### Finding the strain along [100] under uniaxial stress that sets the volume per atom of ZrHfTaNbO8 (Cmm2)

We wish to know the strain along [100] under uniaxial stress at which the volume per atom of ZrHfTaNbO8 (Cmm2) comes to 12.693 Å³, give or take 0.010 Å³. Calculations with PBE, carried out in VASP, will settle the question. It should be borne in mind that the computations are limited to 0, +1, +2 and +3 %.

At 0 % the calculation gives 12.513 Å³. Our value is too low at this stage. Since stretching a crystal usually gives it more volume, the next setting to try is +1 %, and it gives 12.600 Å³.

A straight line through the last two runs reaches the target at about +2.1 %. The nearest available setting is +2 %, which gives 12.687 Å³. This meets the target of 12.693 Å³ within the tolerance, and the search ends after three runs.